## Searching elemental crystals for a target elastic constant C44

The aim is to find a crystal among 11 elemental crystals whose elastic constant C44 is 72.29 GPa, accurate to 2.00 GPa. Candidates are run one at a time with PBE+D3(BJ) in CP2K.

From previous calculations, the volume per atom of each candidate is as follows.

\begin{tabular}{lrr}
\hline
candidate & structure & volume per atom (Å³) \\
\hline
Sn & fcc & 27.36 \\
Sn & I4/mmm & 27.34 \\
Ca & bcc & 41.75 \\
Se & P3\_221 & 24.37 \\
C & diamond & 5.64 \\
Sn & diamond & 35.98 \\
Na & bcc & 34.81 \\
Ba & bcc & 61.79 \\
Te & P3\_221 & 32.75 \\
Ag & bcc & 16.98 \\
Ge & diamond & 23.26 \\
\hline
\end{tabular}

In earlier work on elemental crystals, the elastic constant C44 has generally been lower where the volume per atom is larger, so we pick candidates with that in mind.

For Sn (diamond), the first candidate, the calculated elastic constant C44 is 27.43 GPa. Too low, then, so we look for a smaller volume per atom and pick Te (32.75 Å³). The result is 48.65 GPa. This is below the target, so we move to a crystal with a smaller volume per atom, namely Sn (fcc) (27.36 Å³), which gives 18.43 GPa. The result for Sn (fcc) has moved away from the target, against the rule of thumb, so the volume per atom is clearly not all that counts. The search continues. Since the value is too low, a crystal with a smaller volume per atom comes next. That is Ge, at 23.26 Å³, and it yields 56.43 GPa. The value falls short of the target, which points to a smaller volume per atom. The next candidate is Ag, with 16.98 Å³, giving 71.29 GPa. That matches the target of 72.29 GPa, and the search stops after five runs.